**Setting the volume per atom of CaZn4Cu (Cmmm) by biaxial strain in the (001) plane**

Target: a volume per atom of 16.49 Å³ for CaZn4Cu (Cmmm), to within 0.03 Å³, by varying the biaxial strain in the (001) plane. Calculations were done with PBEsol in VASP. Calculations can only be run at the following settings: -0.75, 0, +0.75 and +1.5 %.

A first calculation at 0 % yields 16.30 Å³. Because stretching a crystal usually gives it more volume, a result that is too low calls for a move towards +1.5 %. That run gives 16.66 Å³. The last two points, joined by a straight line, meet the target at about +0.79 %. We used +0.75 %, the nearest setting, which gives 16.49 Å³. That meets the tolerance, and the search finishes after three runs.

The table below summarises each run in turn, in the order carried out.

| strain (%) | volume per atom (Å³) |
|---|---|
| 0 | 16.30 |
| 1.5 | 16.66 |
| 0.75 | 16.49 |